### Choosing the biaxial strain in the (0001) plane that gives MoSe2 (P6_3/mmc) a wanted density

At which biaxial strain in the (0001) plane does the density of MoSe2 (P6_3/mmc) come to 7.37 g/cm³, within 0.02 g/cm³? This is answered with calculations in GPAW, using PBE+D3(BJ). Runs can be carried out at -2, -1, 0, +1 and +2 % and at no other settings.

At 0 %, the first run gives 7.14 g/cm³. The current value is too low. From physics, stretching a crystal usually lowers its density. The search therefore moves to -2 %. This run gives 7.37 g/cm³. With 7.37 g/cm³ at -2 %, the target is met. The search took two runs.